So, for CaAlSi (P-6m2), we're looking for the biaxial strain in the (0001) plane where the minimum optical phonon frequency comes out at 110.0 cm⁻¹, within 0.4 cm⁻¹. Each run is a PBE calculation in VASP. Here the choice is fixed in advance: a run is possible at 0, +0.5, +1 and +1.5 % and at no other setting.

Our first run is at +1 %, and it returns 108.1 cm⁻¹.

Lower than we want. A single run can't show the direction, so we take +0.5 % next and get 105.4 cm⁻¹.

Drawing a straight line through these two points, the target falls at roughly +1.35 %. We go to +1.5 %, the closest setting we can use, and get 110.3 cm⁻¹.

This one meets the target, since +1.5 % gives 110.3 cm⁻¹, and we needed three runs to get there.